### On the biaxial strain in the (0001) plane required for a prescribed volume per atom of GeBi2Te4 (R-3m)

The target is a volume per atom of 31.552 Å³ for GeBi2Te4 (R-3m), within 0.040 Å³. The corresponding biaxial strain in the (0001) plane is located by a sequence of LDA calculations in CP2K 2026.2. The available runs are restricted to -1, 0, +1 and +2 %, and no intermediate settings can be computed.

The search begins at +1 %, where the value is 31.275 Å³. The current value is too low. It is known that stretching a crystal usually gives it more volume. The search therefore moves to +2 %, which yields 31.555 Å³. This value meets the target of 31.552 Å³ within the tolerance, and no further run is needed. If the runs are interpolated, exactly 31.552 Å³ is reached at roughly +1.99 %.